Tuning the lattice parameter b of Y2TaNbO8 (P2) by pressure

To find the pressure at which the lattice parameter b of Y2TaNbO8 (P2) comes to 5.1815 Å within 0.0080 Å, we ran LDA calculations in SIESTA. Calculations could be set up at 0, 4, 8 and 12 GPa and at no other settings.

The first run, at 0 GPa, gave 5.3417 Å. Because pressure usually shortens the lattice parameters and the last result was too high, the next setting followed directly: 4 GPa. Its run gave 5.2851 Å. A linear estimate from the last two runs gave about 11.3 GPa. At 12 GPa, the nearest available setting, the result was 5.1860 Å. This was close enough to 5.1815 Å, which ended the search after three runs.